Screening crystals of space group I4/mmm for a target elastic constant C11

The target is an elastic constant C11 of 572.3 GPa within 10.0 GPa. Candidates are 12 crystals of space group I4/mmm, calculated successively with PET-OMat-S in UPET.

Previously calculated mean nearest-neighbour distances of the candidates are given below.

```
candidate	mean nearest-neighbour distance (Å)
Fe2Pd3	2.6057
Nb8Cr	2.7862
Al5Cd2	2.8901
Hf4CN2	2.2418
ZrV2Co2	2.4401
Zr3Hf2N5	2.2647
ZrNb2CN2	2.2102
Ti2TaW5	2.7672
InCo2Ni	2.6220
Ca4P2O	2.5360
Ta2MoC3	2.1919
FePd4Pt3	2.7716
```

Earlier results for crystals of space group I4/mmm show that a larger mean nearest-neighbour distance mostly goes with a lower elastic constant C11, which guides the choice.

1. We start with Hf4CN2, whose elastic constant C11 comes out as 411.1 GPa.
2. Since the value lies below the target, we turn to Ta2MoC3, whose mean nearest-neighbour distance is smaller at 2.1919 Å. It gives 575.4 GPa.

This crystal meets the target of 572.3 GPa, ending the search after two runs.